We search 10 crystals that contain antimony for a density of 4.70 g/cm³, within 0.05 g/cm³, running PET-OMAD-S+D3(BJ) in UPET for one candidate at a time. Below, each candidate appears with its mean atomic mass, which is already known.

```
candidate           mean atomic mass (u)
AlB3SbAs3 (R3m)                    50.74
CaMg2Sb2 (P-3m1)                   66.44
BiSbTe2S (R3m)                    123.60
InAlSb2 (P-4m2)                    96.33
Ga2In4Sb3As3 (C2)                  99.06
Ga2InSb3 (I-4m2)                  103.26
AlIn2Sb3 (C222_1)                 103.65
Al4GaSb5 (Imm2)                    78.65
BaMg2Sb2 (P-3m1)                   85.89
Al2In5SbAs6 (Imm2)                 85.67
```

We choose candidates with one rule in mind: in earlier results for crystals that contain antimony, those with a higher mean atomic mass mostly had a higher density.

The first candidate is Ga2In4Sb3As3, with a density of 5.84 g/cm³.

That result is too high, so a crystal with a lower mean atomic mass comes next: CaMg2Sb2, whose mean atomic mass is 66.44 u. It gives 4.19 g/cm³.

The linear estimate from the last two results points to a mean atomic mass near 76.52 u. The nearest remaining crystal is Al4GaSb5 (78.65 u), which gives 4.65 g/cm³.

Al4GaSb5 meets the target with 4.65 g/cm³, after three runs.